## Screening crystals that contain palladium by shear modulus

Among 13 crystals that contain palladium, which one reaches a shear modulus of 75 GPa, to within 2 GPa? Candidates are calculated one by one with PET-OMat-S in UPET. Earlier calculations provide the formation energy for all candidates, listed here.

```
candidate	structure	formation energy (eV/atom)
Fe4Ni2PdPt	Pmm2	-0.0760
VPdSi2	Pmc2_1	-0.3884
Pd3Ir2	Immm	0.1406
PdIrSi	P-62m	-0.5616
PdIrGe2	P2_1/c	-0.4025
Ni3PdSi4	Pm	-0.4660
AlPd3	I4/mcm	-0.6496
Co5Pd3N2	I4/mmm	0.0472
Pd2Ir7	P-31m	0.0752
Al3GaPd2	Fmm2	-0.4954
YNbPd	I4mm	-0.1982
YAl3NiPd	P6_3/mmc	-0.7283
PdPtSi	Amm2	-0.6696
```

For crystals that contain palladium, earlier results suggest that a higher formation energy mostly goes with a higher shear modulus, and the choice of candidates follows this. The first candidate is PdIrGe2, and its shear modulus comes out as 61 GPa. The result is below the target. I turn to a crystal with a higher formation energy, YNbPd (−0.1982 eV/atom), which gives 37 GPa. The result for YNbPd moved away from the target, against the rule of thumb, so formation energy is not all that matters. The search continues. Since the value is too low, a higher formation energy is needed. Pd3Ir2 has 0.1406 eV/atom and gives 88 GPa. A linear estimate from the last two results gives a formation energy of about 0.0542 eV/atom. The closest remaining candidate is Co5Pd3N2 (0.0472 eV/atom). Its result is 74 GPa. With this, the crystal that meets the target of 75 GPa is found, and the search ends.